Screening crystals of space group P4/mmm that contain platinum by density of states near the Fermi level

Here the goal is a density of states near the Fermi level of 0.42 states/eV per atom, to within 0.04 states/eV per atom, among 12 crystals of space group P4/mmm that contain platinum. I did the calculations one by one with LDA in GPAW 26.7.0. For the structures I used PBEsol relaxations done in advance, with a different method from the one used here.

Here are the candidates with their known mean atomic mass:

```
candidate	mean atomic mass (u)
Pt7Rh	184
NbCo2Pt	101
MnNi6Pt	75
Al4Ni3Pt	60
Al4CuPt	61
Al5Co4Pt	57
Ni3PtSi4	60
CoCu6Pt	79
Al4PtRh	68
Sc2V2CuPt	75
Al5PtW2	87
FeNi6Pt	75
```

For crystals of space group P4/mmm that contain platinum, earlier results show that those with a higher mean atomic mass mostly have a higher density of states near the Fermi level, so I used that to guide the choice.

I began with Sc2V2CuPt. Its density of states near the Fermi level comes out at 0.95 states/eV per atom. Since the value is too high, the next choice is Al5Co4Pt, whose mean atomic mass is lower at 57 u. The result is 0.35 states/eV per atom. That is too low. The next candidate has a higher mean atomic mass. It is Al4CuPt, at 61 u, and it gives 0.36 states/eV per atom. The value is too low, so Al4PtRh is tried next for its higher mean atomic mass of 68 u. It gives 0.43 states/eV per atom. So this is the crystal I was looking for.